PBE calculations in VASP 6.6.1, one candidate at a time, are used to find which of 17 crystals that contain nitrogen has a density of 3.694 g/cm³ to within 0.400 g/cm³.

Candidates with their known mean atomic mass:

```
candidate          mean atomic mass (u)
MgPt3N (Pm-3m)                    124.7
AlGaN (P-6m2)                      36.9
Y2AsN (P4/mmm)                     66.7
Ta5AlN6 (P4/mmm)                   84.6
Ta2N (Pnnm)                       125.3
Mg3SnN2 (P6/mmm)                   36.6
Ca2Ti2N (P-3m1)                    38.0
ZnSn2N (P6_3/mmc)                  79.2
Zn2Si2N (Cmmm)                     40.2
Mg5SiN2 (Cmcm)                     22.2
Zr3ZnN2 (P-62m)                    61.2
KZrN (P4/mmm)                      48.1
Ti2BN3 (P6/mmm)                    24.8
Zn3PbN (Pm-3m)                     83.5
V2SiN2 (P-3m1)                     31.6
GaAlN2 (P-4m2)                     31.2
Zn3N4 (Pm-3m)                      36.0
```

Earlier results for crystals that contain nitrogen show that those with a higher mean atomic mass mostly have a higher density. This guides the choice of the next candidate.

1. First candidate: Zn3PbN, density 4.803 g/cm³.
2. To bring the value down, ZnSn2N is chosen for its lower mean atomic mass (79.2 u). Result: 6.586 g/cm³.
3. The rule of thumb fails for ZnSn2N: its result moved away from the target. So mean atomic mass is not the only factor. The search goes on. To bring the value down, Zr3ZnN2 is chosen for its lower mean atomic mass (61.2 u). Result: 6.365 g/cm³.
4. The result is too high. Moving to a lower mean atomic mass, Zn2Si2N at 40.2 u gives 4.784 g/cm³.
5. Linear estimate: target near mean atomic mass 25.7 u. Ti2BN3, at 24.8 u, is closest among those left and gives 3.769 g/cm³.

This crystal meets the target within the tolerance. The search stops here.